Finding which of the crystals of two elements reach a wanted minimum direct gap

Here 13 crystals of two elements are screened for a minimum direct gap of 0.49 eV, within 0.10 eV. The minimum direct gap of each candidate is computed separately with WC in PySCF. Structural relaxation preceded these calculations and was done with r2SCAN.

The mean atomic mass of each candidate is already known and listed below.

```
candidate,structure,mean atomic mass (u)
BP,zinc blende,20.89
BaAs,P-6m2,106.13
Cs3Bi,Fm-3m,151.93
K2S,antifluorite,36.75
BAs,zinc blende,42.87
Si7Ge,P3m1,33.65
BN,zinc blende,12.41
MgC2,rutile,16.11
Ca2Ge,Pnma,50.93
K2Te,antifluorite,68.60
ZnS,NiAs type,48.72
CdTe,zinc blende,120.00
HfO2,fluorite,70.16
```

The choice of candidates rests on earlier results for crystals of two elements. In these, the minimum direct gap is mostly smaller where the mean atomic mass is higher.

The search starts with BaAs, which gives 0.84 eV. The result is above the target. The next candidate, CdTe, has a higher mean atomic mass of 120.00 u and gives 0.52 eV. The target was 0.49 eV, and this result lies within the tolerance. This crystal is therefore the one that was sought.